Screening crystals of the Cu3Au type by lattice parameter a

I wanted to find, among 9 crystals of the Cu3Au type, one with a lattice parameter a of 4.880 Å give or take 0.030 Å. Each candidate was calculated in turn with PBEsol in VASP.

Here are the candidates with their known mean atomic mass:

```
candidate,mean atomic mass (u)
TiPt3,158
TiNi3,56
Au3Sn,177
Nb3Si,77
LaPb3,190
ZnFe3,58
Cu3Au,97
Fe3Cu,58
TiPd3,92
```

In earlier results for crystals of the Cu3Au type, the ones with a higher mean atomic mass mostly had a larger lattice parameter a, which is what I used here.

For ZnFe3, my first candidate, the lattice parameter a is 3.582 Å. That is too low. The next candidate has a higher mean atomic mass. It is Au3Sn, at 177 u, and it gives 4.200 Å. The value is too low, so LaPb3 is tried next for its higher mean atomic mass of 190 u. It gives 4.881 Å. This is the one, and the search ends here.